We have 13 films with (311) faces and want one with a density of states near the Fermi level of 1.51 states/eV per atom, allowing 0.05 states/eV per atom. Calculations with PBEsol in Quantum ESPRESSO 7.5 are made for one candidate at a time.

The mean nearest-neighbour distance of each candidate is known from earlier calculations and is listed below.

```
candidate    crystal structure                     film  mean nearest-neighbour distance (Å)
Cs2Sr9(311)                  –   8 Å, Cs at the surface                               4.1120
CoCu2(311)            fluorite                    4.9 Å                               2.3648
Al(311)                      –  11 Å, Al at the surface                               2.8107
Sr(311)                      –   8 Å, Sr at the surface                               3.9603
La(311)                    fcc                   10.8 Å                               3.5192
Co2Pd7(311)                  –  10 Å, Co at the surface                               2.5651
Fe2Pd7(311)                  –  10 Å, Fe at the surface                               2.5868
Pd(311)                      –  10 Å, Pd at the surface                               2.6867
Al2Pt(311)        antifluorite                   10.7 Å                               2.4882
CoSi2(311)            fluorite                    9.6 Å                               2.2710
Cu2Pd7(311)                  –  10 Å, Cu at the surface                               2.6083
Cu(311)                    fcc                    9.7 Å                               2.4665
Cu3Pt(311)          Cu3Au type                    6.6 Å                               2.4975
```

For films with (311) faces, earlier results suggest that mean nearest-neighbour distance and density of states near the Fermi level mostly rise together. A candidate with a larger mean nearest-neighbour distance is therefore likely to have a higher density of states near the Fermi level, and we choose accordingly. First we calculate Cu(311) and find 0.33 states/eV per atom. The value lies below the target. Moving to a larger mean nearest-neighbour distance, we calculate Sr(311), whose mean nearest-neighbour distance is 3.9603 Å, and get 1.49 states/eV per atom. That is close enough to the target of 1.51 states/eV per atom, so this crystal is our answer.